# A step-by-step screen of crystals of space group P-3m1 for a wanted net spin moment per atom

The task is to pick out, from 11 crystals of space group P-3m1, one that has a net spin moment per atom of 1.587 μB within 0.060 μB. We calculate the net spin moment per atom for a single candidate at a time with LDA, run in GPAW. For these calculations we started from crystal structures that had been relaxed with PBEsol. We can draw on earlier calculations here, since they give the density of states near the Fermi level of every candidate. The table that follows summarizes them.

```
candidate	DOS within 0.2 eV of the Fermi level (states/eV per atom)
Fe2Pt	1.231
FePd	1.086
ZnCu2SnO4	0.570
TiNb2O6	0.724
Ti2CrN3	0.524
LaTiAl2O6	0.433
Ni2Pt	1.655
CaMn2Sb2	1.125
NiPd	1.991
CaMn2Bi2	1.353
Fe2N	1.142
```

Earlier work on crystals of space group P-3m1 shows a trend that helps here, since a higher density of states near the Fermi level tends to come with a larger net spin moment per atom. Following this trend, we can pick the next candidate more sensibly.

Our first choice is Fe2Pt. Its net spin moment per atom turns out to be 1.880 μB.

Since the result is too high, the next candidate should have a lower density of states near the Fermi level. FePd, at 1.086 states/eV per atom, gives 1.545 μB.

Since this result falls within the tolerance, we have found the crystal that matches 1.587 μB, after two runs.